Our task is to find the strain along [100] under uniaxial stress at which Mo3P (I-42m) has a density of 9.295 g/cm³, within 0.005 g/cm³. We shall do this by running PBEsol calculations in Quantum ESPRESSO. You cannot pick any setting you like, though. A run can be carried out at -1.6, -0.8, 0, +0.8 and +1.6 % only.

A first run at −1.6 % returns 9.341 g/cm³.

At the moment the value is too high. It helps to recall that stretching a crystal usually lowers its density. Following this, we choose −0.8 %, and the result is 9.318 g/cm³.

A linear estimate from the last two runs points to about 0.00 %. The nearest setting we can use is 0 %, and it gives 9.296 g/cm³.

This lies within the tolerance, so the search is finished after three runs.